### Search over thickness of a film with (110) faces for a prescribed electron affinity of GaP (zinc blende)

Objective: find the thickness of a film with (110) faces at which the electron affinity of GaP (zinc blende) reaches 4.056 eV within 0.040 eV. Each run is an HSE06@PBE calculation in GPAW. The crystal structures were relaxed beforehand with PBEsol. Runs are available only at the following settings: 5.8, 9.6, 13.5 and 17.3 Å.

The initial calculation at 13.5 Å yields 4.146 eV. Since the value exceeds the target and a single point gives no slope, a run at 9.6 Å follows. Result: 4.172 eV. The value moved away from the target, so the setting is changed to the other side, 17.3 Å. Result: 4.030 eV. The search is terminated: the tolerance is satisfied after three runs.